This search looks for the biaxial strain in the (001) plane that gives YNiSb (half-Heusler) an in-plane stress of 3.61 GPa, to within 0.40 GPa. Each run is an r2SCAN calculation in GPAW. Runs can be made at -1.6, -0.8, +0.8 and +1.6 % only.

The search starts at -1.6 %. This gives -3.98 GPa. The result so far was too low. Since more stretching needs more tensile stress, the next run used -0.8 %. It gave -1.92 GPa.

A linear estimate from the last two runs puts the target near +1.35 %. The closest setting is +1.6 %, which gives 3.42 GPa. This is within the tolerance, and the search ended.